A wanted volume per atom and where to find it among crystals of space group C222_1

Among 10 crystals of space group C222_1, we look for one whose volume per atom equals 33.9 Å³ to within 1.0 Å³. The volume per atom is calculated with PBE in VASP 6.6.1, one candidate after another. We already know the mean atomic mass of all the candidates, and it is given in the following table.

\begin{tabular}{lr}
\hline
candidate & mean atomic mass (u) \\
\hline
GaIn2P3 & 65 \\
Na3MnInTl & 74 \\
Zn5Te2SeS2 & 73 \\
Li2GaInO4 & 33 \\
K4FeBi2 & 90 \\
Li2CdSiO4 & 27 \\
Sc3TaO7 & 39 \\
GaIn2As3 & 87 \\
CO2 & 15 \\
Rb4NiBi2 & 117 \\
\hline
\end{tabular}

Among crystals of space group C222_1, a higher mean atomic mass has mostly gone together with a larger volume per atom in earlier results. We use this trend to decide which candidate to try next.

Our first choice is GaIn2As3, for which we obtain 27.6 Å³. To raise the result, a candidate with a higher mean atomic mass is selected: Rb4NiBi2 (117 u), giving 44.7 Å³. A linear estimate from the last two results places the target near a mean atomic mass of 98 u. Among those left, K4FeBi2 comes closest with 90 u, and the calculation gives 41.7 Å³. So the search comes to an end without finding the crystal. If the guiding rule holds, its mean atomic mass ought to lie between 87 u and 90 u, and the results gathered so far agree with that, but no candidate we have not yet tried has a mean atomic mass in this range. The closest value we obtained was 27.6 Å³, for GaIn2As3.